Goal: find the share of Ga replaced by In at which the lattice parameter b of Al2Ga2AsP3 (Pm) reaches 3.9663 Å, within 0.0070 Å. Calculations with PET-OMat-S+D3(BJ) in UPET 0.3.1. The available settings are 0, 25, 50, 75 and 100 %, and no others can be run.

Run 1: 0 %, result 3.8908 Å. Too low on the first run, which already used an extreme setting. The search can only continue on the opposite side. 50 % gives 3.9627 Å. Done: 3.9627 Å at 50 %. Two runs in all.